Which of 14 crystals that contain aluminium has a shear modulus of 39 GPa, within 3 GPa? We calculated the shear modulus with PET-OMat-S+D3(BJ) in UPET, one candidate at a time. The table below lists the volume per atom of each candidate from earlier calculations.

| candidate | volume per atom (Å³) |
|---|---|
| AlGa4Sb5 (R3m) | 28.87 |
| Al4Ga3InAs2P6 (Pm) | 21.46 |
| AlIn2As2P (I-4m2) | 25.49 |
| GaAlSb2 (Cm) | 28.99 |
| Al2GaSb2As (P3m1) | 26.84 |
| InAlSb2 (P-4m2) | 31.92 |
| AlInSbP (Cm) | 26.93 |
| LiAlC (half-Heusler) | 9.53 |
| AlGa2In3Se4S2 (Cm) | 25.92 |
| AlInS3 (R3c) | 19.25 |
| Al2PN (R3m) | 14.78 |
| Al5B2P7 (Imm2) | 17.42 |
| ScAlIn4N6 (Pm) | 11.78 |
| Al4GaInSb2As4 (Cm) | 25.56 |

Among crystals that contain aluminium, a larger volume per atom mostly goes with a lower shear modulus, according to earlier results. This trend guided the search. For AlInSbP, the first candidate, the shear modulus is 30 GPa. The value is too low. The next candidate, AlIn2As2P, has a smaller volume per atom of 25.49 Å³ and gives 30 GPa. The result falls short of the target. Al4Ga3InAs2P6, with its smaller volume per atom of 21.46 Å³, gives 43 GPa. The search ends here with no result. The volume per atom sought lies between 21.46 Å³ and 25.49 Å³, as follows from the computed values and the search rule. None of the uncomputed candidates falls in this window. The closest result remains that of Al4Ga3InAs2P6, at 43 GPa, against a target of 39 GPa.